Target elastic constant C11: a search across crystals that contain bismuth

This section describes how I searched 10 crystals that contain bismuth for an elastic constant C11 of 120.27 GPa (within 4.00 GPa), computing the elastic constant C11 for each candidate in turn with MACE-MPA-0 in MACE 0.3.16.

The mean nearest-neighbour distance of each candidate is known from earlier calculations and is listed below.

| candidate | structure | mean nearest-neighbour distance (Å) |
|---|---|---|
| KLiBi2O6 | R3 | 2.1775 |
| InBiC3N6 | R3c | 1.4322 |
| LiNiRhBi | F-43m | 2.7272 |
| BaLiBi | P-6m2 | 3.1524 |
| Lu2BiP | R-3m | 2.8483 |
| KBiO3 | R-3 | 2.2603 |
| Sr4Bi2O | I4/mmm | 2.8970 |
| LuNiBi | half-Heusler | 2.7729 |
| ScRu2BiO6 | R3 | 2.1038 |
| Bi5Sb3 | R3m | 3.0255 |

I picked the next candidate using a trend seen in earlier results for crystals that contain bismuth, where those with a larger mean nearest-neighbour distance mostly have a lower elastic constant C11.

The elastic constant C11 of KBiO3, the first candidate, is 95.30 GPa. To raise the result, I turned to ScRu2BiO6, which has a smaller mean nearest-neighbour distance of 2.1038 Å. Its result is 221.68 GPa. A linear estimate from the last two points gives a mean nearest-neighbour distance of about 2.2294 Å, so I chose KLiBi2O6, whose mean nearest-neighbour distance of 2.1775 Å is the nearest among the remaining candidates. This gives 120.65 GPa. The search therefore ends here, with this crystal as the one sought.